### Adjusting strain along the line at right angles to a shortest lattice vector under uniaxial stress to reach a set mean nearest-neighbour distance in PtSnSe4 (single layer)

At which strain along the line at right angles to a shortest lattice vector under uniaxial stress would the mean nearest-neighbour distance of PtSnSe4 (single layer) come to 2.517 Å, within 0.001 Å? This was determined by LDA calculations in Quantum ESPRESSO 7.5. Only the settings -1.2, 0, +1.2 and +2.4 % were available for the runs.

A first calculation was made at 0 %. The result was 2.521 Å. The current value was too high, and stretching a crystal usually moves its atoms apart. Accordingly, -1.2 % was chosen as the next setting. Its run gave 2.517 Å. The tolerance was met at this point, and the search ended.